# Screening crystals of space group P4/mmm that contain tellurium for a target lattice parameter a

In this exercise we look among 11 crystals of space group P4/mmm that contain tellurium for one with a lattice parameter a of 4.458 Å, within 0.009 Å. The lattice parameter a is calculated for one candidate at a time with vdW-DF-cx in SIESTA 5.4.2. Below you find the mean atomic mass of each candidate, taken as known before the search starts.

| candidate | mean atomic mass (u) |
|---|---|
| GeSnTeSe | 99.5 |
| GaSnTe2 | 110.9 |
| InSnTe2 | 122.2 |
| HgSnTeSe | 131.5 |
| MgSnTeSe | 87.4 |
| SnPbTe2 | 145.3 |
| YPbPTe | 113.7 |
| Sn2TeSe | 111.0 |
| SnPbTeSe | 133.1 |
| AgBiTe2 | 143.0 |
| CdSnTeSe | 109.4 |

The choice of candidates is guided by earlier results for crystals of space group P4/mmm that contain tellurium, in which a higher mean atomic mass mostly comes with a larger lattice parameter a.

Our first choice is Sn2TeSe. Its lattice parameter a is 4.402 Å.

Since we are below the target, the next candidate should have a higher mean atomic mass. We choose InSnTe2, whose mean atomic mass is 122.2 u, and get 4.458 Å.

The search among the crystals is complete, since this one meets the target of 4.458 Å.